### Finding a wanted effective electron mass among crystals that contain tellurium

This search asks which of 13 crystals that contain tellurium reaches an effective electron mass of 0.29 mₑ, within 0.02 mₑ. The effective electron mass is computed for a single candidate at each step, with vdW-DF-cx in SIESTA 5.4.2. Earlier work has given us the minimum direct gap for all candidates, shown in the following table.

\begin{tabular}{lr}
\hline
candidate & minimum direct gap (eV) \\
\hline
Zn6Te5Se (P3m1) & 0.95 \\
Sc4GeTe7 (P-3m1) & 1.01 \\
MgZn3Te4 (P3m1) & 1.32 \\
Mg2Cd3Te4Se (R3m) & 0.71 \\
In4TeSeS2 (Cm) & 0.46 \\
KNaAl2Te4 (I422) & 1.53 \\
GeBi4Te7 (P-3m1) & 0.43 \\
Ga6In2Te3Se5 (P3m1) & 0.30 \\
Cd4TeSe3 (Cm) & 0.47 \\
Be3CdTe2S2 (R3m) & 1.62 \\
WTeS (R3m) & 1.48 \\
CaZnTe2 (R-3m) & 1.25 \\
Be3HgTe2S2 (R3m) & 0.99 \\
\hline
\end{tabular}

We let earlier results for crystals that contain tellurium guide the choice. In those, the ones with a larger minimum direct gap mostly have a larger effective electron mass.

For Zn6Te5Se, the first candidate, we obtain 0.12 mₑ. With the result below the target, the next choice is MgZn3Te4, which has a larger minimum direct gap of 1.32 eV. Its result is 0.10 mₑ. The result for MgZn3Te4 moved away from the target, against the rule of thumb, so the minimum direct gap is not all that counts. The search goes on. With the result below the target, the next choice is Be3CdTe2S2, which has a larger minimum direct gap of 1.62 eV. Its result is 0.27 mₑ. With this result within the tolerance, we have found our crystal after three runs in total.